Which of these 13 crystals of space group P-4m2 that contain carbon has an elastic constant C13 of 96.44 GPa, within 3.00 GPa? We find out by calculating one candidate after another with PET-OMat-S in UPET.

Earlier calculations give the formation energy for each candidate, as follows.

| candidate | formation energy (eV/atom) |
|---|---|
| TiSi3C4 | −0.1518 |
| In2Co3Ni3C2 | −0.0253 |
| Sc2Cu3Ru3C2 | −0.0875 |
| GePb4C3 | 1.2047 |
| Sc2Fe3Ru3C2 | −0.2280 |
| GeSnPbC | 0.7674 |
| GeSn2C | 0.6010 |
| GeSn4C3 | 0.7150 |
| NbSiC2 | 0.2040 |
| Ge3C | 0.5108 |
| Li2Co3Ni3C2 | −0.0265 |
| VGeSnC | 0.5525 |
| Si3C | 0.2255 |

Earlier results on crystals of space group P-4m2 that contain carbon link the two properties. Where the formation energy is higher, the elastic constant C13 is mostly lower, and this guides which candidate to try.

The first run, for Sc2Cu3Ru3C2, gives 114.70 GPa.

Above target. Next is NbSiC2, with a higher formation energy of 0.2040 eV/atom. Result: 148.84 GPa.

The result for NbSiC2 moved away from the target, against the rule of thumb. So the formation energy is not all that counts. The search goes on. Since that is too high, we pick a crystal with a higher formation energy, namely GeSnPbC at 0.7674 eV/atom. It gives 47.68 GPa.

Linear estimate from the last two results: a formation energy of about 0.4958 eV/atom. The closest remaining candidate is Ge3C (0.5108 eV/atom). Result: 67.17 GPa.

Join the last two results with a straight line and the target falls at a formation energy near 0.1254 eV/atom. We take Si3C, with 0.2255 eV/atom, and get 96.11 GPa.

So this is the crystal we were looking for.